# Finding the biaxial strain in its plane that gives GaIn3Se4 (single layer) a chosen band gap

Calculations with HSE06@PBE, run in GPAW 26.7.0, can tell us at which biaxial strain in its plane the band gap of GaIn3Se4 (single layer) comes to 2.20 eV, within a tolerance of 0.04 eV. Before these calculations, each structure was relaxed with another method, PBEsol. It helps to keep in mind that the calculations cover just 0, +1, +2 and +4 %, and nothing beyond these settings.

The search opens at 0 %, with a result of 2.38 eV. The first run already used a setting at one end of the available range, and its result came out too high. That leaves only settings on one side to try, so the next run uses +2 %. It gives 2.01 eV. Drawing a straight line through the two most recent results points to about +1.0 %. We take the closest setting, +1 %, and get 2.20 eV. This result is within the tolerance, which brings the search to an end.